Calculations with PW91 in SIESTA are used to find the thickness of a film with (001) faces at which the band gap of BaO2 (I4/mmm) equals 2.62 eV within 0.01 eV. The available settings are 3.5, 6.9, 10.4 and 13.8 Å. No other setting can be run.

First, 3.5 Å: the run gives 2.73 eV. The search began at the limit of the available settings, and the result there was too high. With only one direction left open, the next run took 6.9 Å and returned 2.62 eV. At 6.9 Å, the value of 2.62 eV meets the target of 2.62 eV, after two runs in all.